Calculations with PBEsol in VASP 6.6.1 determine the strain along [0001] under uniaxial stress at which Si7Ge (R3m) has a mean nearest-neighbour distance of 2.3668 Å, to within 0.0020 Å. The available settings are limited to -3, -1.5, 0, +1.5 and +3 %.

At 0 % the result is 2.3565 Å. Current result: too low. Because stretching a crystal usually moves its atoms apart, the search moves to +1.5 %. Result: 2.3666 Å. This is within tolerance. The search ends.